Here we go through 10 crystals of two elements, calculating the density of one at a time with PBEsol in VASP 6.6.1, until one reaches 7.110 g/cm³ within 0.100 g/cm³.

The mean atomic mass is already known for every candidate and is listed below.

```json
[
  {"candidate": "ScGa2 (P6/mmm)", "mean atomic mass (u)": 61.5},
  {"candidate": "Ge5C (Imm2)", "mean atomic mass (u)": 62.5},
  {"candidate": "Fe3Pd (Fm-3m)", "mean atomic mass (u)": 68.5},
  {"candidate": "MgF2 (P6_222)", "mean atomic mass (u)": 20.8},
  {"candidate": "NaPb (P4/mmm)", "mean atomic mass (u)": 115.1},
  {"candidate": "Zn4As3 (R-3m)", "mean atomic mass (u)": 69.5},
  {"candidate": "SnPb (Cm)", "mean atomic mass (u)": 163.0},
  {"candidate": "Ge3P4 (P-43m)", "mean atomic mass (u)": 48.8},
  {"candidate": "LaGa2 (P6/mmm)", "mean atomic mass (u)": 92.8},
  {"candidate": "TiNi2 (cubic Laves)", "mean atomic mass (u)": 55.1}
]
```

Earlier work on crystals of two elements shows that their densities mostly grow with their mean atomic masses, so the mean atomic mass of a candidate is a fair guide to its density.

We start with Ge3P4, which gives 4.115 g/cm³.

This is too low, so we go to a crystal with a higher mean atomic mass: NaPb, whose mean atomic mass is 115.1 u. It gives 6.957 g/cm³.

That falls short. A crystal with a higher mean atomic mass is next, namely SnPb at 163.0 u, giving 7.108 g/cm³.

This crystal is the one we were looking for.